### Searching crystals that contain ruthenium for a chosen degree of spin polarisation near the Fermi level

We have 11 crystals that contain ruthenium and want one with a degree of spin polarisation near the Fermi level of 20.87 %, within 2.00 %. The degree of spin polarisation near the Fermi level is calculated for one candidate at a time, with PBE using VASP.

The mean atomic mass is already known for every candidate and is listed in the table below.

```
candidate   structure  mean atomic mass (u)
CoRhRu2         P-6m2                 91.00
Ta2CrRuN4        P3m1                 71.37
MnNi4Pt2Ru       Pmm2                 97.62
PrRu2Si2       I4/mmm                 79.84
NiCu2Ru        I4/mmm                 71.71
SrRuSO2        P4/mmm                 50.55
CaRu2SnO6         R32                 45.69
RuWCN            Pmm2                 77.73
MnAlRu6        P4/mmm                 86.04
Ca2NbRuO6        I4/m                 37.01
TiRuPb2O6        Pmm2                 65.93
```

For crystals that contain ruthenium, a higher mean atomic mass has mostly gone together with a lower degree of spin polarisation near the Fermi level in earlier results. We use this to decide which candidate to try.

1. For the first candidate, MnNi4Pt2Ru, the degree of spin polarisation near the Fermi level is 4.34 %.
2. That is too low, so the next candidate should have a lower mean atomic mass: MnAlRu6, at 86.04 u. It gives 5.96 %.
3. As the value falls short of the target, a crystal with a lower mean atomic mass is chosen next. This is RuWCN, at 77.73 u, and the result is 0.69 %.
4. RuWCN does not behave as the rule of thumb predicts, since its result moved away from the target. So other factors besides the mean atomic mass play a part, and the search continues. As the value falls short of the target, a crystal with a lower mean atomic mass is chosen next. This is Ta2CrRuN4, at 71.37 u, and the result is 11.87 %.
5. A straight line through the last two results puts the target at a mean atomic mass of about 66.25 u. Of the remaining candidates, TiRuPb2O6 comes nearest, with 65.93 u, and gives 21.57 %.

With this result the search ends: this crystal is the one that was looked for.